## The share of Nb replaced by Ta at which Nb (bcc) reaches a chosen volume per atom

The volume per atom of Nb (bcc) depends on the share of Nb replaced by Ta, and the task is to find the setting at which it equals 17.644 Å³ within 0.006 Å³. All calculations use PET-OMAD-S in UPET. It should be kept in mind that the runs are restricted to the settings 0, 25, 50, 75 and 100 %.

As a starting point, a run at 0 % yields 17.541 Å³. The search began at one of the two extreme settings, and the value obtained there was too low. This leaves only the settings on a single side as options, and 25 % was run next. It gave 17.584 Å³. By a linear estimate from the two most recent runs, the target lies at about 60 %. The calculation at the nearest available setting, 50 %, gives 17.607 Å³. The last two runs define a straight line that crosses the target at about 90 %. Of the available settings, 100 % is closest, and it yields 17.665 Å³. A straight line through the last two results reaches the target at about 82 %. The nearest available setting is 75 %, which gives 17.645 Å³. The value now agrees with the target of 17.644 Å³ within the tolerance, and the search is complete after five runs.